### Selecting by band gap among crystals that contain zinc

The task is to identify, from 10 crystals that contain zinc, a crystal whose band gap equals 0.25 eV within 0.05 eV. I proceed candidate by candidate, calculating the band gap with PBE in CP2K 2026.2. For each candidate I already have the mean nearest-neighbour distance from previous calculations, which the following table lists.

| candidate | mean nearest-neighbour distance (Å) |
|---|---|
| Zn7Se3S4 (R3m) | 2.3958 |
| ZrZnCu2S4 (I-42m) | 2.3489 |
| Zn4Te3O (P-43m) | 2.3253 |
| Ta3Nb3Zn4 (Amm2) | 2.5525 |
| Zn4TeS3 (Cm) | 2.4051 |
| ZnSnTeSe (R3m) | 2.7442 |
| Zn6Te4SeS (P3) | 2.5200 |
| ZnGeO3 (C2/m) | 1.8294 |
| Zn7Se2S5 (R3m) | 2.3795 |
| Ba4Zn2BiSb3 (Cm) | 3.0737 |

My choice is guided by earlier results for crystals that contain zinc, in which those with a larger mean nearest-neighbour distance mostly show a smaller band gap. A first calculation, for Zn6Te4SeS, gives 0.66 eV. This is too high, so I turned to a crystal with a larger mean nearest-neighbour distance: ZnSnTeSe, whose mean nearest-neighbour distance is 2.7442 Å. It gives 0.25 eV. With this, I have found the crystal sought. The search took two runs.